Candidates from 13 crystals that contain manganese are calculated one by one with optB86b-vdW in VASP until one has a mean nearest-neighbour distance of 2.516 Å within 0.020 Å. The table gives the known mean atomic mass of each candidate.

| candidate | mean atomic mass (u) |
|---|---|
| Mn3Pt (Cu3Au type) | 90.0 |
| MnNi4Ge3 (Im-3m) | 63.4 |
| Mn2CoPt (P4/mmm) | 91.0 |
| MnFeNi2Ge2 (P-3m1) | 62.2 |
| MnFe (CsCl type) | 55.4 |
| MnCo (WC type) | 56.9 |
| MnPtSb (half-Heusler) | 123.9 |
| Mn2P (I4/mcm) | 46.9 |
| Mn2Ni (P4/nmm) | 56.2 |
| MnCo5Pt2 (I4/mmm) | 92.5 |
| Mn3GaCo3Ge (P4mm) | 60.5 |
| Mn3SnC (Pm-3m) | 59.1 |
| MnAu2 (I4/mmm) | 149.6 |

Among crystals that contain manganese, a higher mean atomic mass has mostly gone with a larger mean nearest-neighbour distance in earlier results. The choice is guided by this.

First, MnPtSb is calculated, giving 2.680 Å.

Being too high, the result calls for a lower mean atomic mass. Mn2CoPt, with 91.0 u, gives 2.546 Å.

Linearly, the last two results point to a mean atomic mass of about 83.6 u. Among the remaining candidates, Mn3Pt (90.0 u) is closest. It gives 2.556 Å.

The result for Mn3Pt runs against the rule of thumb and lies further from the target, so more than the mean atomic mass matters. We continue. A lower mean atomic mass should lower the result, so MnNi4Ge3 (63.4 u) is calculated next, giving 2.519 Å.

The search therefore ends here, with this crystal as the one sought.